The question here is at which strain along [110] under uniaxial stress the volume per atom of SiC (zinc blende) reaches 10.497 Å³, within 0.008 Å³. We answer it with PBE calculations in GPAW 26.7.0. The available settings are limited to -0.75, 0, +0.75 and +1.5 %.

We start at 0 % and get 10.550 Å³. Our current value is too high, and stretching a crystal usually gives it more volume. The search therefore moves to −0.75 %, which gives 10.494 Å³. That is within the tolerance, so the search ends here. To hit 10.497 Å³ exactly, interpolation between the runs suggests a setting of about −0.710 %.